The goal is a lattice parameter c of 50.5827 Å for CoNiPd2 (R3m), within 0.0800 Å. We vary the share of Co replaced by Pt and calculate with PBEsol in the unnamed code. Calculations are available only at 0, 25, 50, 75 and 100 %.

Run one uses 75 % and gives 51.7112 Å. Too high so far. With one run, the way is unclear. We test 100 %, which gives 52.1016 Å. Drawing a straight line through the last two results points to about 3 %. At the nearest setting, 0 %, the result is 50.5599 Å. The tolerance is met, and the search ends here.